## The uniaxial stress of TaNb3CN3 (Pmm2) as a function of strain along [001] under uniaxial stress

The aim was to find the strain along [001] under uniaxial stress at which TaNb3CN3 (Pmm2) has a uniaxial stress of 4.101 GPa, to within 0.400 GPa, using PET-OMAD-S calculations in UPET. Calculations are available only at -1, -0.5, +0.5 and +1 %, so the answer is limited to these settings.

At -1 %, the starting point, the result is -4.598 GPa.

It is known that more stretching needs more tensile stress. As the value so far is too low, the search turned to -0.5 %, where the result was -2.242 GPa.

By a linear estimate from the last two results the target lies near +0.85 %, so the next run was at +1 %, the closest available, giving 4.226 GPa.

The result falls within the tolerance, so no further runs are needed. In total the search took three runs.